**Setting the band gap of GeSb2Te3Se (single layer) by adjusting the biaxial strain in its plane**

This page records a search for the biaxial strain in its plane at which the band gap of GeSb2Te3Se (single layer) comes to 0.449 eV, with a tolerance of 0.020 eV. All runs use PW91 in SIESTA. Structures were not relaxed in these runs but taken from a prior relaxation with PBEsol. We can run calculations at -2.4, -1.2, 0 and +1.2 % and at no other settings.

Starting at 0 %, the result is 0.319 eV.

That is too low, and a single run does not show which way to go, so a second run is made at −1.2 %. It gives 0.438 eV.

The result lies within the tolerance, which ends the search after two runs.